The target is a volume per atom of 20.33 Å³ for Mo4TeSe6S (Pm), within 0.03 Å³, and the setting to find is the strain along [010] under uniaxial stress. The runs used PBE+D3(BJ) in VASP 6.6.1. The setup allows runs at 0, +1.5, +3 and +4.5 % and at no other settings.

At +1.5 %, the first run gives 20.17 Å³. The value so far is too low. Since stretching a crystal usually gives it more volume, the next run was +4.5 %, which gave 20.51 Å³. Drawing a straight line through the last two results puts the target near +2.9 %. I ran the nearest setting, +3 %, and got 20.35 Å³. This meets the target of 20.33 Å³ within the tolerance, and the search stops after three runs.

The runs above, in the order they were done:

```
strain (%)  volume per atom (Å³)
1.5                        20.17
4.5                        20.51
3                          20.35
```